Finding the thickness of a film with (111) faces that gives Al3Rh (Cu3Au type) a wanted mean nearest-neighbour distance

The task: find the thickness of a film with (111) faces at which Al3Rh (Cu3Au type) has a mean nearest-neighbour distance of 2.6317 Å, to within 0.0010 Å. Each run is a PBEsol calculation in GPAW. Only the settings 4.4, 6.7, 8.9 and 11.1 Å are available for runs.

The search begins at 6.7 Å, which gives 2.6628 Å.

This is above the target, but one point does not give a direction. A second run at 8.9 Å gives 2.6335 Å.

Closer, but not there yet, so the next run goes on to 11.1 Å: 2.6310 Å.

This is within the tolerance, so the search stops here.